**Finding the share of Al replaced by Ga that gives AlN (zinc blende) a chosen mean nearest-neighbour distance**

At which share of Al replaced by Ga does AlN (zinc blende) have a mean nearest-neighbour distance of 1.902 Å, within 0.001 Å? Calculations with PBEsol+D3(BJ)-ATM in the unnamed plane-wave code provide the answer. It is worth keeping in mind that the runs are limited to a fixed set of settings, namely 0, 25, 50, 75 and 100 %.

At 100 %, the starting point, the result is 1.939 Å. Since the first run, made at the end of the range, gave a value that was too high, every setting that could lower it lies on the same side. We take 50 % next and find 1.899 Å. Since the results at 50 % and 100 % bracket the target, we choose 75 %, which lies between them, and obtain 1.906 Å. The settings 50 % and 75 % are neighbours in the available range, and the target of 1.902 Å lies between their results, yet neither result falls within the tolerance. The closer of the two is 50 %, with 1.899 Å. A straight line between the two results reaches the target at about 61 %.